# Strain along [0001] under uniaxial stress as a means of fixing the volume per atom of TiS (WC type)

For TiS (WC type), the strain along [0001] under uniaxial stress is sought that gives a volume per atom of 14.368 Å³, with a tolerance of 0.010 Å³. All runs use PET-OMAD-S in UPET. Only the settings -2, -1, 0, +1 and +2 % are available for the calculations.

Run 1, at 0 %, gives 14.305 Å³. The current result is too low. It is known that stretching a crystal usually gives it more volume, so the search moves to +1 %, where the value is 14.370 Å³. That lies within the tolerance, and no further runs are needed. By interpolation between the runs, the setting for exactly 14.368 Å³ is about +0.97 %.